**Searching films that contain germanium for a chosen ionisation energy**

The goal is a crystal with an ionisation energy of 4.5 eV, within 0.1 eV, from a pool of 9 films that contain germanium. Calculations with PBE, run in VASP, check the candidates one by one.

Earlier calculations supply one number per candidate, the band gap:

```
candidate             crystal structure                     film  band gap (eV)
ZnGeN2(100)                      Pna2_1                   13.8 Å            1.0
Sr3Cd3Ge3Te8Se4(100)                  –  13 Å, Se at the surface            0.7
Mg2Ge(111)                 antifluorite                    7.4 Å            0.7
Ge2Sn3C(11-20)                     P3m1                    4.1 Å            0.4
MgGeP2(110)                       I-42d                    8.2 Å            1.0
SiGe5(100)                         Imm2          4.0 Å, H-capped            1.9
GeO2(010)                          Pbcn                   13.5 Å            1.3
Al4GeO8(001)                       C2/m                    7.6 Å            1.7
Sc2GeTe4(100)                     I-4m2                    8.9 Å            0.6
```

Within films that contain germanium, earlier results link a larger band gap to a higher ionisation energy in most cases. That link steers the choice.

We begin with ZnGeN2(100). Its ionisation energy comes out as 5.4 eV. Since the result is too high, the search turns to Sc2GeTe4(100), whose band gap is smaller at 0.6 eV. Its result is 4.8 eV. If the last two results are joined by a straight line, the target falls at a band gap of roughly 0.4 eV. Of the remaining crystals, Ge2Sn3C(11-20) (0.4 eV) is nearest, and it yields 4.5 eV. That is close enough to the target to end the search, after three runs, with this crystal.